Locating the share of In replaced by Al that sets the density of In4SbAs2P (Pmm2)

We searched for the share of In replaced by Al at which the density of In4SbAs2P (Pmm2) equals 3.6 g/cm³ to within 0.1 g/cm³. All runs used MACE-MPA-0 as implemented in MACE. The accessible settings are restricted to 0, 25, 50, 75 and 100 %.

A first calculation at 25 % yielded 4.9 g/cm³. The result exceeded the target. A second run at 50 % was needed to see which way to move, and it gave 4.5 g/cm³. The last step went the right way but not far enough, so the next run was at 100 %, further on. It gave 3.6 g/cm³. This lies within the tolerance of the target value. No further runs are needed.